# Pressure needed to reach a target density in BiAu2 (cubic Laves)

Using PBEsol in the unnamed plane-wave code, we determine at which pressure the density of BiAu2 (cubic Laves) comes to 16.15 g/cm³, within 0.04 g/cm³. Calculations are available only at the following settings: -2, -1, 0, 0.3, 0.7, 1.5, 3, 5, 7.5 and 10 GPa.

Run one is made at 0 GPa. It gives 15.97 g/cm³. Because pressure raises the density, a result that is too low tells us which side to search on. The next run uses 1.5 GPa and gives 16.16 g/cm³. This meets the target within the tolerance, and the search stops after two runs. For reference, interpolating between the runs gives about 1.421 GPa as the setting for exactly 16.15 g/cm³.